Which of 9 films that contain phosphorus has an ionisation energy of 5.434 eV, within 0.020 eV? The ionisation energy is calculated with PBE in VASP 6.6.1, one candidate at a time.

The following table shows the mean nearest-neighbour distance of each candidate. These values come from earlier calculations.

```
candidate         crystal structure    film  mean nearest-neighbour distance (Å)
GaInP2(11-20)                   R3m   6.1 Å                               2.4121
GaPO4(100)                      I-4  10.0 Å                               1.5951
Ga2In3As4P(100)                Imm2   6.3 Å                               2.5500
AlIn2P3(11-20)                 P3m1   6.2 Å                               2.4529
Ga5Sb2As2P(100)                Imm2   6.3 Å                               2.4840
Al2AsP(11-20)                   R3m   6.0 Å                               2.3944
AlIn4As4P(11-20)                R3m   8.6 Å                               2.5705
Ga6As5P(010)                     Cm   6.1 Å                               2.4422
AlGaInP3(11-20)                P3m1   6.0 Å                               2.3896
```

Among films that contain phosphorus, a larger mean nearest-neighbour distance usually goes with a lower ionisation energy. The search uses this as a guide. We start with Ga6As5P(010). The calculation gives 5.088 eV. The result falls short. We turn to a crystal with a smaller mean nearest-neighbour distance: AlGaInP3(11-20), at 2.3896 Å. Its result is 5.479 eV. That is too high, so the next candidate should have a larger mean nearest-neighbour distance. The choice is Al2AsP(11-20), whose mean nearest-neighbour distance is 2.3944 Å. It gives 5.441 eV. The result falls within the tolerance. This is the crystal the search set out to find.